To find which of 14 crystals that contain molybdenum has a minimum direct gap of 0.687 eV within 0.030 eV, we run LDA calculations in SIESTA, one candidate at a time.

From earlier calculations, we have the following values of formation energy for the candidates.

| candidate | structure | formation energy (eV/atom) |
|---|---|---|
| WMoTe4 | Pmma | -0.114 |
| WMo3Se8 | P-6m2 | -0.682 |
| WMo3Te7Se | P3m1 | -0.252 |
| Mo2Se3S | C2/m | -0.812 |
| Mo4SeS7 | Pm | -1.198 |
| Mo2TeSeS2 | P3m1 | -0.821 |
| WMoSe2S2 | P3m1 | -0.868 |
| WMo3Se8 | Pmm2 | -0.691 |
| WMo3Se2S6 | Cm | -1.042 |
| WMoS4 | Cm | -1.154 |
| Mo2Se3S | P-6m2 | -0.805 |
| MoSeS | P3m1 | -0.981 |
| W3MoTe3Se5 | P3m1 | -0.350 |
| MoSn2 | P6_222 | 0.144 |

Earlier results for crystals that contain molybdenum show that those with a higher formation energy mostly have a smaller minimum direct gap, which helps guide the choice here.

The first candidate is WMoS4, with a minimum direct gap of 1.598 eV.

With the result above the target, we try WMo3Te7Se, whose formation energy of -0.252 eV/atom is higher. Its result is 0.691 eV.

That makes it the crystal the search was after, and it ends after two runs.